## Adjusting the pressure to reach a required volume per atom of TiPd4Ge (P-6m2)

At which pressure does the volume per atom of TiPd4Ge (P-6m2) come to 14.09 Å³, within 0.03 Å³? This was determined from PBEsol calculations in VASP 6.6.1. Runs can only be performed at the following settings: 0, 3, 6 and 9 GPa.

The initial run was done at 3 GPa and yields 14.51 Å³. The value so far is too high. Since pressure lowers the volume per atom, the next run uses 6 GPa, which gives 14.30 Å³. A linear estimate from the last two runs puts the target at about 9.0 GPa. The closest setting available, 9 GPa, was used and gives 14.10 Å³. The target of 14.09 Å³ is thus met within tolerance, and the search stops here.